The pressure that gives ZnF2 (rutile) a chosen maximum zone-centre phonon frequency without LO shift

At which pressure does ZnF2 (rutile) have a maximum zone-centre phonon frequency without LO shift of 560.58 cm⁻¹, to within 5.00 cm⁻¹? We address this with PBEsol calculations in Quantum ESPRESSO. Only the settings 0, 4, 8 and 16 GPa were available for the runs.

At 0 GPa, the calculation yields 508.00 cm⁻¹. Since the first setting lies at one end of the range, a result that is too low leaves only one side open. The search moves to 4 GPa. This run gives 536.94 cm⁻¹. A linear estimate from the last two points puts the target near 7.3 GPa. We run at 8 GPa, the closest setting available. The result is 562.90 cm⁻¹. The result is within the tolerance. No further runs are needed.